Sought: the thickness of a film with (110) faces that brings the electron affinity of ZnO (zinc blende) to 4.733 eV, within 0.020 eV. Each run uses PBE in VASP. Only the settings 4.9, 6.5, 8.2 and 9.8 Å are available for calculation, and no values in between can be run.

At 4.9 Å, the first calculation gives 4.392 eV.

Since the first run already used an end setting and fell short, the remaining candidates all lie on one side of it. Of these, 8.2 Å was tried next and gave 4.738 eV.

This is within the tolerance. The search is complete after two runs.